**Search for a target band gap in a set of crystals of space group I-4**

Which of 11 crystals of space group I-4 has a band gap of 3.5 eV, within 0.2 eV? The band gap is calculated for one candidate at a time with LDA in GPAW 26.7.0.

For each candidate, the volume per atom has already been calculated. These values are as follows.

| candidate | volume per atom (Å³) |
|---|---|
| LiIn2AgSe4 | 25.5 |
| Ga4SbAsP2 | 22.3 |
| MgBeGe2P4 | 19.2 |
| AgAuHgSiS4 | 21.0 |
| BeSO4 | 11.2 |
| SiGeSn2O8 | 9.8 |
| SiGeO4 | 14.8 |
| Si5SnN8 | 10.3 |
| AgAuHgSiTe4 | 29.4 |
| ZnIn2Se4 | 25.3 |
| BaW2PbO8 | 14.9 |

The selection is guided by a trend seen in earlier results for crystals of space group I-4: those with a larger volume per atom tend to have a smaller band gap. For the first candidate, MgBeGe2P4, the band gap comes out as 1.0 eV. The value lies below the target. Moving to a smaller volume per atom, the next choice is BeSO4 (volume per atom: 11.2 Å³), with the result 7.1 eV. Drawing a straight line through the last two points gives a volume per atom of approximately 15.9 Å³. Among the candidates not yet calculated, BaW2PbO8 (14.9 Å³) is nearest, and it gives 3.5 eV. Since the value is sufficiently close to the target of 3.5 eV, this is the crystal that was being looked for. The search required three runs.